Finding the pressure that gives TiTe2 (CdI2 type) a target Fermi velocity

Here I determine, with optB88-vdW calculations in Quantum ESPRESSO, the pressure at which TiTe2 (CdI2 type) has a Fermi velocity of 4.56 ×10⁵ m/s within 0.03 ×10⁵ m/s. The calculations start from structures previously relaxed with PBE+D3(BJ). Only the settings 0, 1, 2 and 4 GPa can be calculated here.

At 0 GPa, the first result is 4.51 ×10⁵ m/s.

The first run uses the setting at one end of the range and gives a value that is too low. Only settings on one side remain, so 1 GPa comes next. It gives 4.64 ×10⁵ m/s. I could not find a setting within the tolerance. 0 GPa and 1 GPa are adjacent settings whose results bracket 4.56 ×10⁵ m/s, yet both miss it. 0 GPa comes closest, at 4.51 ×10⁵ m/s. Interpolating linearly between them puts the target at about 0.4 GPa.